Finding the biaxial strain in the (100) plane at which CrF2 (P2_1/c) attains a chosen maximum zone-centre phonon frequency without LO shift

I sought the biaxial strain in the (100) plane at which the maximum zone-centre phonon frequency without LO shift of CrF2 (P2_1/c) reaches 522.3 cm⁻¹ within 0.2 cm⁻¹, using r2SCAN+rVV10 calculations in the unnamed code. Calculations can be carried out only at the following settings: -1.2, 0, +1.2 and +2.4 %.

The first run, at 0 %, gave 521.8 cm⁻¹.

With the result below the target and no direction yet known, I tried +2.4 % next, which gave 507.2 cm⁻¹.

The last step moved the wrong way, so I next tried −1.2 %, on the other side, which gave 522.4 cm⁻¹.

This is close enough to 522.3 cm⁻¹ to fall within the tolerance, so no further runs were needed.